The question is at which pressure the volume per atom of ZrHf3O8 (R-3m) comes to 10.546 Å³ to within 0.030 Å³. It is answered by calculations with r2SCAN in VASP. Calculations can be carried out at the following settings only: 0, 5, 10 and 15 GPa.

Run 1, at 0 GPa, gives 10.720 Å³.

At this stage the result is too high, and pressure lowers the volume per atom. Setting 5 GPa is therefore run next. It gives 10.533 Å³. The value is within the tolerance, which ends the search after two runs.